## Pressure as a means of fixing the mean nearest-neighbour distance of YS (rock salt)

Aim: to find the pressure at which the mean nearest-neighbour distance of YS (rock salt) reaches 2.7443 Å, within 0.0010 Å. Method: PET-OMat-S calculations in UPET. Only the settings 0, 0.5, 1 and 2 GPa are available for the calculations.

Starting at 0 GPa, the calculation yields 2.7633 Å. At this stage the result is too high, and pressure usually brings the atoms closer together. Setting 0.5 GPa is therefore run next. It gives 2.7584 Å.

Drawing a straight line through the two latest results puts the target near 1.94 GPa, so the next run is at 2 GPa. It gives 2.7441 Å. This meets the target of 2.7443 Å within the tolerance, and the search stops here.

The table below records every run in the sequence in which it was made.

```
pressure (GPa),mean nearest-neighbour distance (Å)
0,2.7633
0.5,2.7584
2,2.7441
```